# Locating a prescribed effective hole mass among crystals that contain antimony

Target: an effective hole mass of 0.201 mₑ within 0.030 mₑ. Candidates: 17 crystals that contain antimony. Calculations: r2SCAN+rVV10, the unnamed code, one at a time. Earlier calculations give the following values of minimum direct gap for the candidates.

```
candidate    structure  minimum direct gap (eV)
GeBiSb3Se7        P3m1                     0.32
Sr2Sb2S3O2        C2/m                     1.41
PbSbS2Br          C2/m                     1.63
ScPb2SbO6       P4/mmm                     2.74
Sr2Ca2BiSbO       I4mm                     1.22
Ga4SbAsP2        I-42m                     1.00
GeBiSbTe4         R-3m                     0.61
Ga3SbAsP          Imm2                     0.71
Bi4Sb2Te8S        C2/m                     0.42
ScGe2SbTe5        P3m1                     0.40
La2BeSb2S        P-6m2                     0.68
GeBiSb3Te7        P3m1                     0.46
Bi3SbTe5Se          Cm                     0.51
GeBi3SbTe7        P3m1                     0.65
ZrTiCo2Sb2       P-4m2                     1.27
Ga2GeSb2S7        P3m1                     0.87
Sb4Se3S3          P2/m                     0.30
```

The choice is guided by earlier results for crystals that contain antimony, in which those with a larger minimum direct gap mostly also have a larger effective hole mass.

Starting with PbSbS2Br, the effective hole mass comes out as 0.819 mₑ. Since the last result is too high, the next candidate has a smaller minimum direct gap: GeBiSb3Se7, at 0.32 eV, giving 0.212 mₑ. This crystal is the one sought, and the search ends.